Screening crystals of space group P3m1 for a target mean nearest-neighbour distance

We looked for a crystal with a mean nearest-neighbour distance of 2.49 Å, give or take 0.03 Å, among 12 crystals of space group P3m1. Candidates were calculated one by one with PET-OMat-S in UPET. Here is the mean atomic mass of every candidate, known beforehand:

```
candidate   mean atomic mass (u)
Mg4TeS3                       40
Sc3BN4                        25
NbVC                          52
Fe2NiPd                       69
HgCdTe2                      142
FeNiTeSe                      80
Si4GeC                        33
AlGa2P2N                      40
Zn2HgTe2Se                   111
Al6CoPt3                      81
NbSi2C3                       31
Al3Ga3PN5                     33
```

The choice is guided by earlier results for crystals of space group P3m1, where the mean nearest-neighbour distance is mostly larger when the mean atomic mass is higher.

Starting with Sc3BN4, we get 1.91 Å. That is too low, so next comes a crystal with a higher mean atomic mass: Al6CoPt3, at 81 u. It gives 2.50 Å. This crystal is the one we were after, and the search ends.